Finding the pressure that gives TiNiGe (Pnma) the wanted density

This entry searches for the pressure at which the density of TiNiGe (Pnma) is 7.453 g/cm³, allowing 0.020 g/cm³. r2SCAN calculations in VASP supply the values. The calculations can be set up at 0, 3, 6 and 9 GPa, and at no other settings.

Starting at 0 GPa, the calculation gives 7.226 g/cm³. The value so far is too low. Since pressure raises the density, the next run moves to 3 GPa, which gives 7.348 g/cm³. A linear estimate from the last two points puts the target near 5.6 GPa. I run at 6 GPa, the closest setting, and get 7.465 g/cm³. The target of 7.453 g/cm³ is now met within the tolerance, so the search ends after three runs.